The target was a pressure of -1.98 GPa for MgSe (rock salt), within 0.10 GPa, reached by varying the biaxial strain in the plane normal to [111]. The calculations used PBE in the unnamed code. Runs were possible only at -2.5, -2.08, -1.67, -0.83, -0.42, +0.42, +0.83, +1.25, +2.08 and +2.5 %.

The first run, at +0.42 %, gave -0.36 GPa.

The last value came out too high. As stretching a crystal lowers the pressure in it, the appropriate side was clear, and +2.08 % produced -1.68 GPa.

The last two results, joined by a straight line, pointed to about +2.46 %. The nearest setting was +2.5 %, which gave -1.99 GPa.

This was within the tolerance, and the search for -1.98 GPa ended after three runs.